# Adjusting the pressure to reach a target mean nearest-neighbour distance in Cs4Ge3S3 (Fmm2)

The task was to determine the pressure that brings the mean nearest-neighbour distance of Cs4Ge3S3 (Fmm2) to 2.754 Å within 0.003 Å. I used PBEsol in GPAW for this. Runs are possible only at the following settings: 0, 0.5, 1 and 1.5 GPa.

A first run at 0.5 GPa gave a value of 2.789 Å. It is known that pressure usually brings the atoms closer together. As the value was too high, the next run used 1 GPa, and the result was 2.771 Å.

A linear estimate from the last two runs places the target at about 1.47 GPa. I ran the nearest available setting, 1.5 GPa, and obtained 2.756 Å. As this is within the tolerance, no further runs were needed. The search took three runs in total.